## Screening crystals of space group R3 for a chosen minimum direct gap

Of 11 crystals of space group R3, one was sought with a minimum direct gap of 0.568 eV, within 0.040 eV. The minimum direct gap was calculated candidate by candidate, using PBE in GPAW.

The mean atomic mass of each candidate was already known:

\begin{tabular}{lr}
\hline
candidate & mean atomic mass (u) \\
\hline
ZrSi5C6 & 25.3 \\
NaLiNbPS6 & 34.6 \\
NbAlCd2S6 & 53.7 \\
LaYCr2O6 & 42.8 \\
HfSi5C6 & 32.6 \\
Li2NbPS6 & 33.0 \\
Ba3Mg2HgB3O9F3 & 42.6 \\
LuTaPb2O6 & 86.6 \\
HfAg2WS6 & 77.0 \\
Ti2ZnGeO6 & 33.0 \\
TiSi5C6 & 21.7 \\
\hline
\end{tabular}

Earlier results for crystals of space group R3 showed that those with a higher mean atomic mass mostly had a smaller minimum direct gap. This guided the choice of candidates.

1. The first crystal calculated was NaLiNbPS6, with a result of 1.047 eV.
2. Too high, so a crystal with a higher mean atomic mass was taken next: LaYCr2O6 (mean atomic mass 42.8 u). It gave 1.516 eV.
3. Against the rule of thumb, the value for LaYCr2O6 moved further from the target. So the mean atomic mass was not the only factor, and the search continued. Since the value was too high, the next candidate needed a higher mean atomic mass. HfAg2WS6, at 77.0 u, was run and gave 0.578 eV.

The value fell within the tolerance, so the search ended with this crystal.